### Dependence of the lattice parameter c of Sr2MgTeO6 (P4/mmm) on pressure

For Sr2MgTeO6 (P4/mmm), the pressure is sought at which the lattice parameter c comes to 8.04 Å, with a tolerance of 0.01 Å. The runs are PBEsol calculations performed in the unnamed plane-wave code. The available runs are restricted to 0, 2, 4 and 6 GPa, and no intermediate settings can be computed.

Starting at 2 GPa, the calculation returns 8.16 Å. The current value is too high. It is known that pressure usually shortens the lattice parameters. The search therefore moves to 4 GPa, which yields 8.10 Å. Linear estimation from the last two results places the target near 6.0 GPa. The closest setting available is 6 GPa, where the value is 8.04 Å. The target is reached at 6 GPa, where the value is 8.04 Å. In total, three runs were required.